## Finding the biaxial strain in the (001) plane at which SrTiO3 (cubic perovskite) reaches a target band gap

The band gap of SrTiO3 (cubic perovskite) depends on the biaxial strain in the (001) plane. Using HSE06 in VASP, we search for the setting that brings it to 3.284 eV, within 0.004 eV. The crystal structures had been relaxed with PBEsol before these calculations. Runs are available at -0.75, 0, +0.75 and +1.5 % and at no other settings.

The first run, at 0 %, gives 3.325 eV. This lies above the target. A second run at +0.75 % is needed to establish the direction, and it gives 3.282 eV. With this value the target of 3.284 eV is met within the tolerance, and the search is finished. If one interpolates between the runs, the value 3.284 eV itself corresponds to a setting of about +0.715 %.